### Tuning the density of Mn2CoIr (C2/m) through the biaxial strain in the (001) plane

Sought is the biaxial strain in the (001) plane at which Mn2CoIr (C2/m) has a density of 12.79 g/cm³ (within 0.02 g/cm³). Calculations with PBEsol in VASP are used for this. Only the settings 0, +1, +2 and +3 % can be used for the runs.

A first run at 0 % gives 13.28 g/cm³. It is known that stretching a crystal usually lowers its density. With the current value too high, the search was therefore moved to +1 %, which gave 13.12 g/cm³. About +3.1 % is obtained as a linear estimate from the last two runs. +3 % is the nearest setting available, and 12.79 g/cm³ is found there. The result lies close enough to the target, and no further runs are needed. In total, three runs were made.